Among 11 crystals of space group C2/m, I looked for a Grüneisen parameter of 1.616 to within 0.020, calculating one candidate at a time with PET-OMAD-S in UPET.

For each candidate, the bulk modulus is known from earlier calculations. Here are the values.

```
candidate   bulk modulus (GPa)
TaSb2                      108
SrCaMg4Sb4                  41
Sc2GaCu3O6                 149
NbSb2                      100
Na3LuY2S6                   45
NbAs2                      124
BaSrMg4Sb4                  37
TaAs2                      135
Ca6AsP2I3                   32
NbP2                       146
In2Cu3RhO6                 142
```

For crystals of space group C2/m, earlier results show a clear tendency: a higher bulk modulus mostly comes with a smaller Grüneisen parameter. I let this guide the choice. First up is TaSb2, with a Grüneisen parameter of 1.401. The value is too low, so the next candidate has a lower bulk modulus: NbSb2, at 100 GPa, giving 1.308. With NbSb2, the value went the wrong way despite the rule of thumb. Clearly the bulk modulus is not the whole story, and the search continues. Since the value is too low, I chose Na3LuY2S6, with a bulk modulus of 45 GPa, which is lower. The result is 1.301. The rule of thumb failed for Na3LuY2S6, whose result moved away from the target. So the bulk modulus is only part of the picture, and I continued. Falling short of the target, I turned to a crystal with a lower bulk modulus, Ca6AsP2I3 at 32 GPa. It gives 1.611. This crystal fits the target of 1.616, and I stopped there after four runs.